### Young's modulus of RbI (rock salt) as a function of share of I replaced by F

The Young's modulus of RbI (rock salt) depends on the share of I replaced by F. The setting at which it reaches 36.5 GPa, within 1.0 GPa, is located here by calculations with PBEsol in Quantum ESPRESSO. It should be understood that results can be obtained solely at 0, 25, 50, 75 and 100 %.

The initial run is made at 0 %. It gives 13.7 GPa. A value that is too low at the extreme setting used first confines the search to one side. Accordingly, the next run is made at 25 % and gives 15.4 GPa. The previous step was in the correct direction but insufficient. Continuing to 50 % gives 17.9 GPa.

The direction was right, the distance too small. A run at 75 %, beyond the last setting, gives 22.5 GPa. Proceeding further in the same direction, the next run is made at 100 %. It gives 37.1 GPa. The result is thus close enough to the target, and the search is complete after five runs.

The following table gives all runs in the order in which they were made.

| share replaced (%) | Young's modulus (GPa) |
|---|---|
| 0 | 13.7 |
| 25 | 15.4 |
| 50 | 17.9 |
| 75 | 22.5 |
| 100 | 37.1 |